Using vdW-DF-cx in SIESTA, I searched for the biaxial strain in the (0001) plane at which ZrHf2S6 (R-3) has a mean nearest-neighbour distance of 2.5320 Å, to within 0.0010 Å. The available runs cover -1, 0, +1 and +2 % and nothing in between.

Starting at 0 %, I obtain 2.5389 Å. At this point the value was too high, and it is known that stretching a crystal usually moves its atoms apart. Following that, I tried -1 %, which gave 2.5314 Å. This lies close enough to the target of 2.5320 Å, and I stopped after two runs. Between the runs, the interpolated setting for exactly 2.5320 Å is about -0.92 %.